We want to find, among 13 crystals of three elements, one whose minimum direct gap is 3.266 eV to within 0.100 eV. Each candidate is calculated in turn with r2SCAN+D3(BJ)-ATM in the unnamed code.

Below is the volume per atom of every candidate as obtained in earlier calculations.

| candidate | structure | volume per atom (Å³) |
|---|---|---|
| KTaO3 | cubic perovskite | 12.64 |
| NbAlO4 | Pbcn | 9.99 |
| GaIn3Se4 | Cm | 28.50 |
| BSbO4 | I4_1/amd | 8.94 |
| GaAuF4 | Cmmm | 14.65 |
| TaNbSe5 | P1 | 26.45 |
| ScInO3 | R3c | 12.15 |
| HfSi3O8 | P2/m | 8.87 |
| Li2TiF6 | P4_2/mnm | 10.41 |
| Be2PI | R3m | 20.71 |
| H2C7S6 | P-1 | 15.34 |
| Si5SnC6 | P3m1 | 11.15 |
| SiGeO4 | P2_1/c | 8.48 |

For crystals of three elements, earlier results suggest that the volume per atom and the minimum direct gap mostly move in opposite directions, so those with a larger volume per atom tend to have a smaller minimum direct gap. This guides the choice.

The first candidate is TaNbSe5, and its minimum direct gap comes out as 0.384 eV. Because the result is too low, we choose KTaO3 next, whose volume per atom of 12.64 Å³ is smaller. Its value is 3.275 eV. This crystal meets the tolerance, and the search closes after two runs.